The question is at which share of Cu replaced by Ag the lattice parameter a of MgCu2 (cubic Laves) reaches 7.03 Å, within 0.04 Å. Calculations with LDA in VASP 6.6.1 answer it. Runs are available only at 0, 25, 50, 75 and 100 %.

At 50 %, the first run gives 7.23 Å.

This is above the target. A second run, at 0 %, is needed to find the direction. It gives 6.85 Å.

By a linear estimate from the last two runs, the target lies at about 24 %. The next run is at 25 %, the closest setting. It gives 7.05 Å.

That is within the tolerance, so no further run is needed.